### Finding the pressure that gives Al2Sn (Immm) the wanted lattice parameter a

The question here is what pressure brings the lattice parameter a of Al2Sn (Immm) to 3.030 Å, to within 0.002 Å. Calculations with PET-OMAD-S in UPET answer it. The runs are limited to the following settings: 0, 1, 2, 3 and 4 GPa.

At 0 GPa the result is 3.058 Å. The value so far is too high. Since pressure usually shortens the lattice parameters, the next run goes to 1 GPa, which gives 3.050 Å. Good direction, too small a step. At 2 GPa the result is 3.041 Å.

A straight line through the last two runs reaches the target at about 3.2 GPa. The nearest available setting is 3 GPa, which gives 3.033 Å. Right direction, not far enough yet. Going on to 4 GPa gives 3.025 Å. The target of 3.030 Å lies between the results for 3 GPa and 4 GPa, which are neighbouring settings, but neither result is within the tolerance. The closest is 3 GPa, with 3.033 Å. A straight line between the two results reaches the target at about 3.4 GPa.